### Search for the share of Ag replaced by Pd that gives Ag (fcc) a target maximum zone-centre vibration frequency

At which share of Ag replaced by Pd does the maximum zone-centre vibration frequency of Ag (fcc) come to 160.81 cm⁻¹, within 2.00 cm⁻¹? Calculations with MACE-MPA-0, run in MACE, are used to answer this. The available settings are limited to 0, 25, 50, 75 and 100 %.

First, 75 % is tried, giving 181.24 cm⁻¹.

This lies above the target. For a second point, the run at 25 % gives 162.05 cm⁻¹.

This is within the tolerance of the target, and the search ends.